The question was which of 11 crystals of space group P4/mmm had an elastic constant C33 of 227 GPa, within 10 GPa. The elastic constant C33 was calculated with SevenNet-0 in SevenNet, one candidate at a time. Earlier calculations had already given the mean nearest-neighbour distance for every candidate. These values are collected below.

| candidate | mean nearest-neighbour distance (Å) |
|---|---|
| AgHgO | 2.282 |
| In6Pt | 2.937 |
| SrCa6Si | 3.500 |
| CoCuMo2 | 2.608 |
| SrGe2PbO6 | 2.096 |
| MgZrAl2O6 | 1.973 |
| TiAl2Ag | 2.814 |
| Ba3Zr2HfO9 | 2.286 |
| Mn2FeNi9 | 2.502 |
| BaSnSO2 | 2.396 |
| HfTa2NbMo4 | 2.812 |

Previous results had indicated that, among crystals of space group P4/mmm, a larger mean nearest-neighbour distance usually meant a lower elastic constant C33, and candidates were chosen with this in view.

Starting with MgZrAl2O6, the calculation gave 352 GPa. This was too high, so a crystal with a larger mean nearest-neighbour distance was taken next: Mn2FeNi9, whose mean nearest-neighbour distance was 2.502 Å. It gave 230 GPa. It was thus the crystal that had been looked for, with a result matching the target of 227 GPa.